### Identifying a crystal with a given elastic constant C11 among crystals of space group I4/mmm that contain silicon

Sequential PET-OMat-S calculations in UPET are used to identify, among 12 crystals of space group I4/mmm that contain silicon, a crystal with an elastic constant C11 of 197.91 GPa within 3.00 GPa.

The formation energy of the candidates, known from previous calculations, is listed below.

\begin{tabular}{lr}
\hline
candidate & formation energy (eV/atom) \\
\hline
Co3Ni2Si10 & -0.4352 \\
Co2RuSi6 & -0.3811 \\
Ni3Ru2Si10 & -0.3459 \\
TaNiSi2 & -0.1783 \\
ZrRu2Si2 & -0.7654 \\
ZrCu2Si2 & -0.4928 \\
CoPd2Si6 & -0.2996 \\
SrIn2Si2 & -0.0881 \\
NiRu2Si6 & -0.3281 \\
ThFe2Si2 & -0.7074 \\
Ni2RuSi6 & -0.3590 \\
ThNi2Si2 & -0.8524 \\
\hline
\end{tabular}

Earlier results for crystals of space group I4/mmm that contain silicon show that a higher formation energy mostly accompanies a lower elastic constant C11. This trend guides the choice of candidates.

1. For ZrRu2Si2, the first candidate, the calculated elastic constant C11 is 292.19 GPa.
2. This is above the target, so the next candidate has a higher formation energy: Co2RuSi6, with a formation energy of -0.3811 eV/atom. It gives 218.95 GPa.
3. A linear estimate in formation energy gives about -0.2707 eV/atom. The best match left is CoPd2Si6 (-0.2996 eV/atom), with 187.82 GPa.
4. A straight line through the last two results places the target at a formation energy of about -0.3260 eV/atom. The closest remaining candidate is NiRu2Si6 (-0.3281 eV/atom), which gives 192.41 GPa.
5. The last value lies below the target. Moving to a lower formation energy, Ni3Ru2Si10 (-0.3459 eV/atom) is calculated, and 197.58 GPa is obtained.

This crystal is therefore identified as the one sought, and no further candidates are examined.